Screening crystals that contain molybdenum for a target phonon-limited resistivity at 300 K

Among 11 crystals that contain molybdenum, which one has a phonon-limited resistivity at 300 K of 98.2 μΩ cm, to within 2.0 μΩ cm? Candidates are calculated one after the other with PBEsol in the unnamed plane-wave code. Values of the Drude plasma energy from earlier calculations are available for each candidate and are shown in the table below.

```
candidate         Drude plasma energy (eV)
TaNbMo2 (Cmm2)                        7.35
TaMoN (P3m1)                          6.65
CoCuRhMo (I-4m2)                      4.58
NbMo (P2_1/m)                         8.00
Rh3Mo (P-6m2)                         6.19
TiMoN (I4_1md)                        3.16
TiMo3 (Cmmm)                          6.66
TaMoSi (Fmmm)                         4.03
VMo (CsCl type)                       8.02
NbMo3 (Immm)                          7.71
Mo2BAs (P-6m2)                        4.15
```

Previous calculations on crystals that contain molybdenum show a tendency for the phonon-limited resistivity at 300 K to be lower when the Drude plasma energy is higher. This tendency informs the choice of the next candidate.

The search begins with NbMo. Its phonon-limited resistivity at 300 K is calculated to be 5.2 μΩ cm.

The value lies below the target. The search therefore moves to TiMoN, whose Drude plasma energy of 3.16 eV is lower, and obtains 96.9 μΩ cm.

This crystal is therefore the one sought, and the search ends after two runs.